**Exercise: setting the electron affinity of Bi2Se3 (single layer) by changing the biaxial strain in its plane**

In this exercise, we look for the biaxial strain in its plane at which Bi2Se3 (single layer) has an electron affinity of 5.26 eV, to within 0.02 eV. The calculations use PBE in VASP 6.6.1. Keep in mind that runs exist for 0, +1, +2 and +3 % only.

At 0 %, the first calculation gives 5.13 eV. Our first run sat at the end of the range of settings, and its value came out too low. Only settings on one side remain, so we try +1 % next, which gives 5.26 eV. That is close enough to the target of 5.26 eV, and we stop after two runs.